Sought among 11 antimony-doped crystals: a substitution energy of 0.85 eV, within 0.07 eV. Candidates are calculated one at a time with r2SCAN in VASP 6.6.1.

Known distances to the site's neighbours of the candidates, taken from earlier calculations, are listed below.

| candidate | crystal structure | defect | mean distance to neighbours (Å) |
|---|---|---|---|
| Ir2P | antifluorite | Sb-doped, cell of 24 atoms | 2.556 |
| Ge4SnC | P3m1 | Sb-doped, cell of 24 atoms | 2.596 |
| ZnSnP2 | I-42d | Sb-doped, cell of 32 atoms | 2.609 |
| ZnSiAs2 | I-42d | Sb-doped, cell of 32 atoms | 2.670 |
| SiGeSn2 | R3m | Sb-doped, cell of 28 atoms | 2.744 |
| Ti4Si3Ge | Fmmm | Sb-doped, cell of 32 atoms | 2.876 |
| La2BiO2 | I4/mmm | Sb-doped, cell of 25 atoms | 3.934 |
| W2MoN3 | P-6m2 | Sb-doped, cell of 24 atoms | 2.599 |
| KBi2 | cubic Laves | Sb-doped, cell of 24 atoms | 3.324 |
| Si3Ge | Pmc2_1 | Sb-doped, cell of 32 atoms | 2.584 |
| Sr4As2O | I4/mmm | Sb-doped, cell of 35 atoms | 3.450 |

Among antimony-doped crystals, those with a larger distance to the site's neighbours have mostly had a lower substitution energy in earlier results, which guides the search.

Sb-doped ZnSnP2 first. Its substitution energy comes out as 1.44 eV. The value is above the target, so the next candidate has a larger distance to the site's neighbours. This is Sb-doped Ti4Si3Ge (2.876 Å), which gives 0.88 eV. This crystal is the one looked for, and the search ends here.